It is to be found which of 10 crystals of space group P3m1 that contain phosphorus reaches a band gap of 0.290 eV to within 0.060 eV. For this, LDA calculations in FLEUR are run on one candidate at a time. The structures used here had been relaxed beforehand with PBEsol. Each candidate is listed below with its mean atomic mass, which was known beforehand.

<table>
<tr><th>candidate</th><th>mean atomic mass (u)</th></tr>
<tr><td>AlGa2P3</td><td>43.2</td></tr>
<tr><td>YGa7P8</td><td>51.5</td></tr>
<tr><td>Al3AsP2</td><td>36.3</td></tr>
<tr><td>Ca2PH</td><td>28.0</td></tr>
<tr><td>GaIn2AsP2</td><td>72.7</td></tr>
<tr><td>Al2InP3</td><td>43.6</td></tr>
<tr><td>AlInAsP</td><td>61.9</td></tr>
<tr><td>AlSbPN</td><td>48.4</td></tr>
<tr><td>Al3BAs2P2</td><td>37.9</td></tr>
<tr><td>InBPN</td><td>42.7</td></tr>
</table>

In choosing candidates, use is made of earlier results for crystals of space group P3m1 that contain phosphorus, in which a smaller band gap was mostly found where the mean atomic mass was higher.

A first calculation was made for InBPN, giving 0.000 eV. Since the result was too low, Al3AsP2 was chosen next for its lower mean atomic mass of 36.3 u. A value of 1.236 eV was obtained. Since the result was too high, Al3BAs2P2 was chosen next for its higher mean atomic mass of 37.9 u. A value of 0.588 eV was obtained. The search has been concluded without a match. On the basis of the results obtained so far and the rule used to guide the search, the wanted crystal is expected to have a mean atomic mass between 37.9 u and 42.7 u, but none of the untried candidates falls in that range. The closest result, 0.000 eV, was obtained for InBPN.